# Pressure as a handle on the mean nearest-neighbour distance of ScAl2BiO6 (I-42m)

The task is to find the pressure that brings the mean nearest-neighbour distance of ScAl2BiO6 (I-42m) to 1.985 Å, within 0.001 Å, using MACE-MPA-0 in MACE. Here the choice is fixed in advance: a run is possible at 0, 2, 4 and 8 GPa and at no other setting.

The first run, at 8 GPa, gives 1.963 Å. We are too low at this point. The physics helps here: pressure usually brings the atoms closer together. So we move to 2 GPa, and that gives 1.979 Å. Put a straight line through the last two results and it crosses the target around -0.2 GPa. The closest setting on offer is 0 GPa, which gives 1.985 Å. So we are within the tolerance of the target and can stop here.

To keep track, the table below lists every run in the order we made them.

```
pressure (GPa)  mean nearest-neighbour distance (Å)
8                                             1.963
2                                             1.979
0                                             1.985
```